### The pressure at which InPd (CsCl type) reaches the target change in volume per atom

The aim is to find the pressure at which InPd (CsCl type) has a change in volume per atom of -4.803 %, to within 0.200 %. Each run uses rSCAN in VASP 6.6.1. Runs can be performed at 2.5, 5, 7.5 and 10 GPa and at no other settings.

Run one is made at 10 GPa and gives -6.069 %.

A value too low at the extreme setting leaves settings on one side only. Of these, 5 GPa comes next. Its result is -3.329 %.

By a linear estimate from the two most recent runs, the target lies at about 7.7 GPa. At 7.5 GPa, the nearest available setting, the result is -4.742 %.

This meets the tolerance. The search is complete.